Locating a chosen volume per atom within crystals of space group C2/m

The aim of this search is a volume per atom of 14.1 Å³ within 0.8 Å³ among 9 crystals of space group C2/m. The volume per atom of each candidate was calculated individually with PBE in VASP 6.6.1.

Each candidate's mean atomic mass is known in advance, as shown in the table below.

| candidate | mean atomic mass (u) |
|---|---|
| Pb7SeS6 | 122.98 |
| TlBiTeSe | 154.98 |
| K4AgAuSb2 | 88.09 |
| LaLuCu2O4 | 63.12 |
| Sr2TaInO6 | 56.70 |
| Zn2CuSnO4 | 47.13 |
| La7Ni2Os2B9 | 78.38 |
| Sc2VSi2 | 39.40 |
| HfMo2SnS8 | 62.13 |

In earlier results for crystals of space group C2/m, the ones whose mean atomic mass is higher mostly have a volume per atom that is larger. This trend, which I apply only within crystals of space group C2/m, guided the choice.

Starting with La7Ni2Os2B9, I obtain 19.8 Å³. Since the result exceeds the target, the next candidate has a lower mean atomic mass. I took Zn2CuSnO4 (47.13 u) and obtained 13.3 Å³. With this result, the crystal meets the target value 14.1 Å³, and no further candidates were needed.